Among 11 crystals of space group P3m1, I looked for one with a Young's modulus of 63 GPa, within 7 GPa, calculating one at a time with PET-OMat-S in UPET.

The table below collects the volume per atom of the candidates from earlier calculations.

| candidate | volume per atom (Å³) |
|---|---|
| CoAgAu4Sn6 | 22.60 |
| MnPb2TeSe2 | 28.16 |
| MnFeCo9Pt | 11.55 |
| Al3GaIn2N6 | 12.54 |
| FeNiPt | 13.06 |
| CdHgS2 | 26.59 |
| Mg2Zn4SeS5 | 21.73 |
| Mg3Cd4HgSe4S4 | 26.95 |
| ZrNb2Mo3N6 | 10.87 |
| Mg6TeS5 | 24.72 |
| ZnCdSe2 | 26.71 |

To choose, I relied on what earlier results show for crystals of space group P3m1: where the volume per atom is larger, the Young's modulus is mostly lower. The first candidate was CdHgS2, and its Young's modulus came out as 44 GPa. To bring the value up, I chose Mg6TeS5, with a smaller volume per atom of 24.72 Å³, and it gave 45 GPa. Too low, so I picked Mg2Zn4SeS5, whose volume per atom of 21.73 Å³ is smaller. Its result was 67 GPa. That matches the target of 63 GPa, so the search among the crystals ended here after three runs.